**Finding a crystal with a target electron affinity among single layers**

Which of 13 single layers has an electron affinity of 4.344 eV, within 0.080 eV? The electron affinity is computed one candidate at a time with LDA in Quantum ESPRESSO 7.5. All structures had been relaxed with PBEsol before these runs.

Each candidate's band gap, from earlier calculations:

```
candidate  band gap (eV)
W2MoTe6              1.2
TiS3                 0.2
HfS3                 0.9
SnS                  1.2
HfPtS4               1.2
PbS                  1.5
SnO                  3.0
W2MoSe6              1.6
PbPTe3               1.0
InTe                 1.6
HfPtSe4              0.6
Sn2SeS               1.0
PbPSe3               1.4
```

Earlier results for single layers show that a larger band gap mostly goes with a smaller electron affinity, which guides the choice here.

Starting with HfS3: 5.138 eV.

Since the value is too high, the next candidate is PbS, whose band gap is larger (1.5 eV). Result: 3.138 eV.

Too low. A smaller band gap should help, so the next candidate is PbPTe3, with a band gap of 1.0 eV. It gives 4.290 eV.

4.290 eV for PbPTe3 is close enough to 4.344 eV. That took three runs.